Runs with vdW-DF2 in SIESTA 5.4.2 are used to find the biaxial strain in its plane at which GaIn3Se3S (single layer) reaches a minimum direct gap of 1.52 eV. A deviation of up to 0.04 eV is accepted. Before these calculations, all structures were relaxed with PBE. Calculations are available only at -2.4, -1.2, 0, +1.2 and +2.4 %.

A first calculation at +2.4 % yields 1.14 eV. A value that is too low came from the first run. That run used a setting at the end of the range. The remaining candidates all lie on one side. 0 % comes next. The result is 1.54 eV. The tolerance is met. The search took two runs in total.